The minimum direct gap of 9 crystals that contain selenium is calculated one candidate at a time, with rev-vdW-DF2 in VASP, until one reaches 1.673 eV within 0.050 eV.

Earlier calculations give the mean nearest-neighbour distance for each candidate, as follows.

```
candidate          mean nearest-neighbour distance (Å)
PtSnP2Se6 (C2)                                    2.31
P8Se11O (P1)                                      2.23
PbSe (rock salt)                                  3.08
Pb8SeS7 (Fmm2)                                    2.72
PtSn2Se5S (Cm)                                    2.59
MoSeS (R3m)                                       2.46
W3Se2S4 (Cm)                                      2.44
Ge5Sn3Se4S4 (Pm)                                  2.54
GeBi3SbSe7 (P3m1)                                 2.87
```

Within crystals that contain selenium, earlier results show mean nearest-neighbour distance and minimum direct gap mostly moving in opposite directions, a larger mean nearest-neighbour distance with a smaller minimum direct gap. This guides the search.

1. Starting with PtSn2Se5S gives a minimum direct gap of 0.835 eV.
2. The value falls short of the target, so the next candidate has a smaller mean nearest-neighbour distance. P8Se11O, at 2.23 Å, gives 1.649 eV.

The result is within the tolerance. This crystal is the one sought, found after two runs.